Tuning the volume per atom of GaIn3Sb3P (Pmm2) by biaxial strain in the (001) plane

The study seeks the biaxial strain in the (001) plane at which GaIn3Sb3P (Pmm2) has a volume per atom of 31.02 Å³, within 0.04 Å³. We run r2SCAN+D3(BJ)-ATM in the unnamed code to find it. Runs are available at 0, +0.75, +1.5 and +2.25 % and at no other setting.

The first run, at 0 %, gives 30.68 Å³. With the value too low, the study turns to the side that the physics favours, because stretching a crystal usually gives it more volume. It runs +0.75 % and obtains 30.90 Å³. The linear estimate from the last two runs points to about +1.16 %, so we run at +1.5 %, the closest available setting. It yields 31.11 Å³. Settings +0.75 % and +1.5 % are neighbours, and their results enclose the target of 31.02 Å³. Neither result lies within the tolerance, so the search stops without a match. The nearest result belongs to +1.5 % (31.11 Å³), and a straight line between the two reaches 31.02 Å³ at roughly +1.18 %.

The table that follows summarizes the runs above, ordered as we make them.

```
strain (%),volume per atom (Å³)
0,30.68
0.75,30.90
1.5,31.11
```